Goal: a density of 5.312 g/cm³ (within 0.010 g/cm³) for ZnSe (zinc blende), to be reached by adjusting the biaxial strain in the (001) plane. All runs used PBEsol in Quantum ESPRESSO. Settings available for the runs: -3, -1.5, 0, +1.5 and +3 %. Nothing in between could be run.

Started at 0 %. Result: 5.373 g/cm³. So far the result was too high. It is known that stretching a crystal usually lowers its density. On that basis +3 % was chosen next. It gave 5.259 g/cm³. A straight line through the last two runs reached the target at about +1.6 %. The nearest available setting was +1.5 %, which gave 5.313 g/cm³. The result lay within the tolerance, so the search stopped there.